## Effective electron mass as the selection criterion among crystals of space group R-3m

This search looked for an effective electron mass of 0.50 mₑ, within 0.01 mₑ, among 10 crystals of space group R-3m. The effective electron mass was computed candidate by candidate with LDA in GPAW. The table below records the band gap of each candidate, taken from earlier calculations.

```
candidate,band gap (eV)
K2ICl,3.69
CsBiSe2,0.96
KScTe2,0.53
CsBiS2,1.17
LiAlS2,2.39
NaYF4,6.81
RbBiS2,1.26
LiAlSe2,1.42
LuAgO2,2.29
KBiS2,1.36
```

Earlier results for crystals of space group R-3m showed that those with a larger band gap mostly had a larger effective electron mass. This trend guided the choice of candidates. The first candidate was LiAlSe2, with a calculated effective electron mass of 0.41 mₑ. Too low. A larger band gap was sought, and LiAlS2, at 2.39 eV, gave 0.50 mₑ. With this result inside the tolerance, the crystal was identified and no further candidates were examined. The search used two runs.